The question was at which pressure the band gap of Cu2ZnSnS4 (I-4) would reach 1.737 eV, within 0.030 eV. Calculations with mTASK in VASP 6.6.1 were used to answer it. Relaxation of the crystal structures had been carried out earlier, with HSE06. No settings other than 0, 4, 8 and 16 GPa could be used for the runs.

A first run was made at 0 GPa. It gave 1.095 eV. A value that was too low came from the first run, which had used the outermost setting. This left settings on a single side, and the run with 8 GPa that came next gave 1.407 eV.

The last two runs, joined by a straight line, pointed to about 16.5 GPa. The next run was therefore made at 16 GPa, the nearest setting available, and gave 1.716 eV. This result met the target of 1.737 eV within the tolerance, which ended the search after three runs.